## The biaxial strain in the (11-20) plane that gives Al7Pt3WMo (P312) a chosen mean nearest-neighbour distance

This entry finds the biaxial strain in the (11-20) plane at which the mean nearest-neighbour distance of Al7Pt3WMo (P312) reaches 2.593 Å, within 0.004 Å. Calculations with r2SCAN in VASP supply each value. Only the settings -4.5, -3, -1.5 and 0 % are available for this search.

A first run at 0 % returns 2.672 Å. The value so far is too high. Since stretching a crystal usually moves its atoms apart, the search moves to -1.5 %, which gives 2.646 Å. A linear estimate from the last two runs puts the target near -4.6 %. The run at -4.5 %, the closest setting available, gives 2.592 Å. This result is close enough to 2.593 Å, and the search ends after three runs.

The following table gives all runs in the order in which they were made.

```
strain (%)  mean nearest-neighbour distance (Å)
0                                         2.672
-1.5                                      2.646
-4.5                                      2.592
```